Objective: identify which of 11 crystals that contain tellurium has a formation energy of -1.4630 eV/atom, within 0.0600 eV/atom. The formation energy is calculated for one candidate at a time with SCAN+rVV10 in VASP.

The candidates and their mean nearest-neighbour distance, as obtained in earlier calculations:

| candidate | structure | mean nearest-neighbour distance (Å) |
|---|---|---|
| SrMnTeO6 | P312 | 1.9704 |
| GaGeTe3 | P-31m | 2.5977 |
| In2Bi2Te3S3 | Pm | 2.7475 |
| AlGaTe5 | I-4 | 2.7000 |
| In3AgSb2Te2 | P-4m2 | 2.7851 |
| Bi4Te4SeS | P2/m | 3.0357 |
| Hg2TeSe | I-42d | 2.7017 |
| GaBiTeO6 | P312 | 1.9856 |
| Sb2Te2Se3 | C2/m | 2.7303 |
| MgZn2Al3Sb3Te3 | Cm | 2.6427 |
| Mg4TeS3 | Cm | 2.4823 |

For crystals that contain tellurium, earlier results indicate that mean nearest-neighbour distance and formation energy mostly rise together: a larger mean nearest-neighbour distance goes with a higher formation energy. This relation is used to select candidates.

Run 1, GaBiTeO6: -1.5424 eV/atom.

The value is too low. Mg4TeS3, with its larger mean nearest-neighbour distance of 2.4823 Å, is calculated next and yields -1.4682 eV/atom.

The value lies within the tolerance around the target of -1.4630 eV/atom, so this crystal is the one sought.